**Search among crystals that contain germanium for a crystal with a specified longitudinal speed of sound**

Among 11 crystals that contain germanium, the aim was to find one with a longitudinal speed of sound of 4.35 km/s within 0.10 km/s. The longitudinal speed of sound was calculated for one candidate at a time with PET-OMat-S+D3(BJ) in UPET.

Values of the mean nearest-neighbour distance from earlier calculations are given for all candidates in the table that follows.

```
candidate     structure  mean nearest-neighbour distance (Å)
Si2Ge3SnN8           Pm                               1.7993
GeSnO4             Cmmm                               1.9411
Mg4SiGeSn2N8         P1                               1.9264
Ge3Sn3N8           Imm2                               2.0016
LiGeBS4             I-4                               2.0345
Cs2GePbI6         Fm-3m                               3.2424
Ge2SnN4          P2_1/m                               1.8715
Hf2GeN4            Imma                               2.0337
Si3Ge6Sn5           R3m                               2.5218
Zr3Si6Ge3N16         P1                               1.7742
Si3Ge3N8             R3                               1.7649
```

Candidates were selected using the trend found earlier for crystals that contain germanium: a larger mean nearest-neighbour distance mostly came with a lower longitudinal speed of sound. The first candidate was Hf2GeN4, for which the longitudinal speed of sound came out as 5.80 km/s. As the last result was too high, the search moved to a larger mean nearest-neighbour distance and took Si3Ge6Sn5 (2.5218 Å), giving 4.36 km/s. This crystal was therefore the one sought, and the search ended.